The question is at which strain along [001] under uniaxial stress the density of Ti4CN3 (Cmmm) reaches 5.183 g/cm³, within 0.005 g/cm³. Calculations with MACE-MPA-0 in MACE 0.3.16 answer it. Only the settings 0, +1.2, +2.4 and +3.6 % are available for runs.

The first setting is 0 %. It yields 5.286 g/cm³.

The current value is too high. It is known that stretching a crystal usually lowers its density. The next setting is chosen on that basis. The run uses +1.2 %. It gives 5.252 g/cm³.

A linear estimate from the last two runs gives about +3.6 %. The closest setting available is +3.6 %. The run there gives 5.181 g/cm³.

The target of 5.183 g/cm³ is met within the tolerance. The search stops here.